The question for RuPbO3 (I4/mcm) is at which strain along [100] under uniaxial stress its volume per atom reaches 12.500 Å³, within 0.007 Å³. We answer it with CHGNet 0.3.0 calculations in the chgnet package. The settings available for runs are -3.6, -2.4, -1.2 and 0 %, and only those.

At -2.4 %, the first result is 12.533 Å³.

So far the result is too high. We know that stretching a crystal usually gives it more volume, so that points to -3.6 % as the next setting. It gives 12.496 Å³.

Good enough: it is inside the tolerance band around 12.500 Å³, so no further runs are needed.

For the record, an interpolation between runs puts exactly 12.500 Å³ at about -3.47 %.